Matching a wanted mean nearest-neighbour distance within a set of crystals that contain gallium

Which of 8 crystals that contain gallium has a mean nearest-neighbour distance of 2.436 Å, within 0.010 Å? The mean nearest-neighbour distance is calculated for one candidate at a time with SCAN in VASP 6.6.1. The table below gives the known mean atomic mass for every candidate.

| candidate | structure | mean atomic mass (u) |
|---|---|---|
| TaGa2Ni | I4/mmm | 94.77 |
| Al3Ga4As6P | R3m | 60.02 |
| NaGa2AgTe4 | I-4 | 97.59 |
| NaGaTe2 | I-42d | 86.98 |
| Ga3Sb2P | Imm2 | 80.61 |
| AlGaAsN | Pmm2 | 46.41 |
| GaAgHg2S4 | Pmn2_1 | 88.38 |
| Ga3InP4 | P-43m | 55.99 |

Previous calculations on crystals that contain gallium show that a larger mean nearest-neighbour distance is mostly found together with a higher mean atomic mass. The next candidate is chosen with this in mind.

1. The search starts with TaGa2Ni, and the result is 2.650 Å.
2. The value lies above the target. Moving to a lower mean atomic mass, the next choice is Ga3Sb2P (mean atomic mass: 80.61 u), with the result 2.462 Å.
3. The last value being too high, Al3Ga4As6P follows, with a lower mean atomic mass of 60.02 u. It returns 2.432 Å.

With this result inside the tolerance, the crystal is identified and the search stops.